Calculations with HSE06@PBE in GPAW are used to find the strain along [010] under uniaxial stress at which Si (Cmcm) has a band gap of 0.897 eV. A deviation of up to 0.010 eV is accepted. The crystal structures were relaxed beforehand with PBE. Only -3.6, -2.4, -1.2 and 0 % are possible as settings for the runs.

At 0 %, the first value is 1.057 eV.

An end setting was tried first, and the value it gave lies above the target. The remaining candidates are therefore all on one side. −2.4 % is next and yields 0.895 eV. This is within the tolerance. The search is complete.